**Screening crystals that contain magnesium by Young's modulus**

Among 12 crystals that contain magnesium, we want one with a Young's modulus of 133 GPa, give or take 4 GPa. The calculations use PET-OMAD-S in UPET and treat one candidate per run. We start from the volume per atom of the candidates, taken from earlier calculations and collected in the table below.

| candidate | structure | volume per atom (Å³) |
|---|---|---|
| Mg3Sb2As2P2 | P-42m | 26.302 |
| Mg3ZnTeSe2S | Amm2 | 25.797 |
| MgZnS2 | P-4m2 | 20.845 |
| Mg3P2 | P-3m1 | 19.223 |
| Mg6Te3Se2S | Cm | 28.835 |
| MgHg3Se2S2 | P3m1 | 26.360 |
| MgCdO2 | I-42d | 13.876 |
| MgAlAu2 | P6_3/mmc | 17.605 |
| Li2MgSb | P4/mmm | 19.282 |
| MgAlInS4 | Imma | 20.417 |
| Mg5Te3Se2 | C2/m | 23.531 |
| Mg4SnN4 | P-43m | 13.117 |

Earlier results for crystals that contain magnesium show that those with a larger volume per atom mostly have a lower Young's modulus. This guides which candidate to try next.

The search begins with Mg3ZnTeSe2S, whose Young's modulus is 43 GPa. Too low, so we choose a smaller volume per atom. The next candidate is MgCdO2 (13.876 Å³), which gives 84 GPa. Since the value is too low, we pick Mg4SnN4, whose volume per atom is smaller at 13.117 Å³. The calculation gives 187 GPa. After three runs, the workflow stops without finding a suitable crystal. The earlier results and the search rule point to a volume per atom between 13.117 Å³ and 13.876 Å³. No candidate left to try lies in that interval, and the nearest value we obtained was 84 GPa, for MgCdO2.